At which biaxial strain in the (10-10) plane does the minimum direct gap of CdTe (wurtzite) reach 0.80 eV, within 0.01 eV? We answer this with PBE calculations in ABINIT. All calculations start from structures relaxed with PBEsol. Runs are only possible at the settings 0, +1, +2 and +3 %.

A first run at +2 % yields 0.61 eV. The result lies below the target. To find the direction, a second run at 0 % follows, giving 0.80 eV. The result lies within the tolerance, and the search ends after two runs.